This search looks for the pressure at which the band gap of LaGa2BiO6 (P4/mmm) comes to 4.06 eV, within 0.01 eV. Each run uses HSE06@PBE in GPAW 26.7.0. These calculations start from structures relaxed with a different method, PBE. Only the values 0, 3, 6 and 9 GPa can be sampled in the calculations.

The first run, at 3 GPa, gives 3.98 eV. This is too low. One run does not show which way to go, so a second run is made at 9 GPa. It gives 4.15 eV.

A straight line through the last two runs reaches the target at about 5.8 GPa. The nearest available setting is 6 GPa, which gives 4.07 eV. This meets the target of 4.06 eV within the tolerance. The search ends.